Calculations with SIESTA 5.4.2 at the PBEsol level were used to find the pressure for which the minimum direct gap of K4ZnAs2 (R-3m) lies within 0.008 eV of 0.970 eV. Only a fixed set of settings could be run, namely 0, 0.5, 1 and 1.5 GPa.

At 0 GPa, the first calculation yielded 0.861 eV. At the extreme setting used first, the result came out too low. This left settings on one side only, and the following run, at 1 GPa, gave 0.968 eV. This is within the tolerance, so the search ended there after two runs.